Question: at which pressure does the elastic constant C44 of ZnCu (CsCl type) reach 105 GPa, within 1 GPa? Calculations with PBEsol in VASP answer it. Runs can be made only at 0, 2.5, 5 and 10 GPa. Settings in between cannot be run.

Start at 0 GPa. Result: 98 GPa. The first run used a setting at one end of the range. Its result was too low. Only settings on one side remain. The next run uses 2.5 GPa and gives 105 GPa. This lies within the tolerance. The search ends.